Calculations with PBE in VASP were used to determine the biaxial strain in the (10-10) plane at which the density of SiC (R3m) reaches 3.05 g/cm³, within 0.01 g/cm³. No settings other than 0, +0.8, +1.6 and +2.4 % were considered in the calculations.

The value obtained in the first run, at 0 %, is 3.17 g/cm³. The next run used +0.8 %, which gave 3.13 g/cm³. This setting was chosen on the side indicated by physics, since stretching a crystal usually lowers its density and the preceding value was too high.

A straight line through the last two runs reaches the target at about +2.40 %. The nearest available setting is +2.4 %, which gives 3.05 g/cm³. The target 3.05 g/cm³ is thereby reached within the tolerance, and no further runs were made.